# Searching over number of layers for a target band gap in PtS2 (CdI2 type)

At which number of layers does the band gap of PtS2 (CdI2 type) come to 1.768 eV, within 0.080 eV? I answered this with PBE+D3(BJ) calculations in GPAW. Runs can be done at 1, 2, 3 and 5 layers and at no other setting.

I started at 5 layers, which gave 0.282 eV. Starting from the extreme setting gave a result below the target, so there was only one direction left to go. I moved to 3 layers, and the result was 0.546 eV. The last step went the right way but not far enough, so I went on to 2 layers. It gave 0.764 eV. The direction was right, but the step was too short, so the next run was at 1 layer. It gave 1.794 eV. Since this lies within the tolerance, no further runs were needed. The search took four runs in total.